**Matching a wanted effective hole mass within crystals of space group Cm**

Which of these 12 crystals of space group Cm comes to an effective hole mass of 4.22 mₑ, within 0.10 mₑ? Each is calculated in turn with PBE+D3(BJ) using GPAW. The structures used here had first been relaxed with PBE.

Known from earlier work, the band gap of each candidate is shown below.

| candidate | band gap (eV) |
|---|---|
| AlInSbP | 0.4 |
| AlGaIn2O6 | 1.4 |
| AlGa3AsP3 | 1.3 |
| MgZn3Se4 | 1.4 |
| Al6SbAs3P2 | 1.3 |
| Al8SbP7 | 0.6 |
| MgZn3S4 | 2.2 |
| Al6SbAs4P | 1.3 |
| Al3GaO6 | 3.6 |
| Ga3In3As2P4 | 0.3 |
| Zn2CdHgTe4 | 0.3 |
| Ga8SbP7 | 0.5 |

For crystals of space group Cm, previous calculations show a trend: the band gap and the effective hole mass mostly rise together. A larger band gap therefore suggests a larger effective hole mass.

We begin with Ga8SbP7. Its effective hole mass comes out as 0.20 mₑ. Since the value falls short of the target, Al3GaO6 follows, with a larger band gap of 3.6 eV. It yields 4.21 mₑ. This crystal is therefore the one sought, and the search ends after two runs.